Choosing the biaxial strain in the (001) plane that gives Zn5TeSeS3 (Imm2) a wanted volume per atom

The task is to find the biaxial strain in the (001) plane that gives Zn5TeSeS3 (Imm2) a volume per atom of 21.194 Å³. The result may differ from the target by 0.010 Å³. Each run uses PBEsol in VASP 6.6.1. Calculations are available only at -1.5, -1, -0.5 and 0 %.

We begin with a run at −1 %. This gives 21.287 Å³. At this point the value is too high. The relevant fact is that stretching a crystal usually gives it more volume. This points to −1.5 % as the next setting. The run gives 21.197 Å³. The result lies within the tolerance. The search took two runs in total.